Which of 12 crystals of space group Fm-3m that contain bromine has a minimum direct gap of 3.8 eV, within 0.1 eV? The minimum direct gap is calculated for one candidate at a time, with r2SCAN in GPAW 26.7.0.

For each candidate, the mean nearest-neighbour distance was calculated earlier. These values appear below.

```json
[
  {"candidate": "Cs3InBr6", "mean nearest-neighbour distance (Å)": 3.0668},
  {"candidate": "Na3YBr6", "mean nearest-neighbour distance (Å)": 3.0011},
  {"candidate": "Cs3BiBr6", "mean nearest-neighbour distance (Å)": 3.2136},
  {"candidate": "Rb2SnBr6", "mean nearest-neighbour distance (Å)": 2.8836},
  {"candidate": "Cs2NaYBr6", "mean nearest-neighbour distance (Å)": 3.0366},
  {"candidate": "Cs2AgSbBr6", "mean nearest-neighbour distance (Å)": 3.0394},
  {"candidate": "Cs2SnBr6", "mean nearest-neighbour distance (Å)": 2.9082},
  {"candidate": "K2SnBr6", "mean nearest-neighbour distance (Å)": 2.8691},
  {"candidate": "Tl3SbBr6", "mean nearest-neighbour distance (Å)": 3.0747},
  {"candidate": "Cs2PdBr6", "mean nearest-neighbour distance (Å)": 2.7922},
  {"candidate": "Cs2AgAsBr6", "mean nearest-neighbour distance (Å)": 2.9259},
  {"candidate": "Cs3YBr6", "mean nearest-neighbour distance (Å)": 3.1559}
]
```

In crystals of space group Fm-3m that contain bromine, the mean nearest-neighbour distance and the minimum direct gap mostly rise together, as earlier results show. Those with a larger mean nearest-neighbour distance thus tend to have a larger minimum direct gap. This guided the search. The first calculation, for Cs2AgSbBr6, gives 2.2 eV. The value is too low. The search moves to a larger mean nearest-neighbour distance. Cs3BiBr6, with 3.2136 Å, gives 3.8 eV. This crystal is the one sought. The search needed two runs in total.